Searching among crystals of space group R-3m for a target maximum zone-centre phonon frequency without LO shift

Which of 10 crystals of space group R-3m has a maximum zone-centre phonon frequency without LO shift of 1636.2 cm⁻¹, within 60.0 cm⁻¹? The maximum zone-centre phonon frequency without LO shift is calculated for one candidate at a time with LDA in Quantum ESPRESSO 7.5. Earlier calculations provide the volume per atom for every candidate. These values are collected below.

| candidate | volume per atom (Å³) |
|---|---|
| KLaO2 | 17.53 |
| KYS2 | 24.02 |
| Ca2PBr | 24.90 |
| LaAlH6 | 9.17 |
| Ba2PCl | 32.70 |
| Ba2AsCl | 33.69 |
| Ba2NCl | 26.03 |
| MgCN2 | 10.44 |
| Al2AsP | 16.71 |
| Pb2SeS | 26.16 |

In crystals of space group R-3m, as earlier results show, those with a larger volume per atom mostly have a lower maximum zone-centre phonon frequency without LO shift. The search is directed accordingly.

We start with KLaO2, which gives 422.9 cm⁻¹. This is too low, so a crystal with a smaller volume per atom comes next: LaAlH6, whose volume per atom is 9.17 Å³. It gives 1635.1 cm⁻¹. This crystal matches the target of 1636.2 cm⁻¹ within the tolerance and is the one that was looked for.